Goal of this workflow: a band gap of 0.992 eV (within 0.040 eV) for InB2N3 (Cmc2_1), reached by adjusting the biaxial strain in the (100) plane. Each run is a PBEsol calculation in Quantum ESPRESSO. Only the following settings are available for runs: -1.5, -0.75, 0, +0.75 and +1.5 %.

To begin, we calculate at 0 %. The result is 0.790 eV. Since the result falls short and a single run shows no direction, we check −0.75 % as well. There the value is 0.969 eV. Since the value is within the tolerance, the workflow stops at this point.